The density of W3MoTe2Se6 (Pm) as a function of biaxial strain in the (001) plane: locating a target value

At which biaxial strain in the (001) plane does W3MoTe2Se6 (Pm) reach a density of 9.265 g/cm³, within 0.010 g/cm³? We determine this by SevenNet-l3i5+D3(BJ) calculations with SevenNet. Keep in mind that calculations are possible at -2.4, -1.6, -0.8 and 0 % and at no other settings.

The first run, at 0 %, gives 8.983 g/cm³. Known from physics: stretching a crystal usually lowers its density. With the current value too low, the search moves to -1.6 % and obtains 9.167 g/cm³.

A straight line through the two latest points gives about -2.45 %. We run the nearest available setting, -2.4 %, and get 9.267 g/cm³. The target is reached within the tolerance after three runs, and the search is complete.